**Finding a crystal with a set Young's modulus among crystals that contain bismuth**

To find the crystal among 8 crystals that contain bismuth whose Young's modulus is 146.6 GPa, within 6.0 GPa, the candidates were calculated one by one with the unnamed code at the PBE level. The following table summarises the formation energy of each candidate as known from earlier calculations.

```
candidate,structure,formation energy (eV/atom)
Nb3Bi,Pm-3n,0.0147
OsBiP,Pmn2_1,-0.0078
Ga6BiSb5,P-4m2,-0.1307
Ga4Bi3Sb,I4mm,0.0411
Ba2NbBiO6,P4/mmm,-2.3254
Ga4BiSb3,I4mm,0.0279
LuScAlBiO6,R3,-2.6792
AlInBiAs,R3m,-0.1172
```

Among crystals that contain bismuth, previous results suggest that when the formation energy is higher, the Young's modulus is mostly lower, so this relation was used to select candidates.

I started with LuScAlBiO6, and its Young's modulus comes out as 175.3 GPa. This is too high, so the next candidate should have a higher formation energy: Ba2NbBiO6, with a formation energy of -2.3254 eV/atom, which gives 148.2 GPa. Since this result lies within the tolerance, this crystal is the one being looked for, and the search was complete after two runs.